For Ga2In2AsN3 (P3m1), we look for the strain along [0001] under uniaxial stress that brings the uniaxial stress to 1.5 GPa, within 0.3 GPa. Each setting is calculated with PBEsol, using VASP. The available settings are -1.6, -0.8, +0.8 and +1.6 %. Runs at other values are not possible.

The first run, at -1.6 %, gives -2.6 GPa.

The value so far is too low. Since more stretching needs more tensile stress, the next setting should lie on the side that corrects this, so the next run uses +0.8 %. It gives 1.3 GPa.

This is within the tolerance, so the search stops here.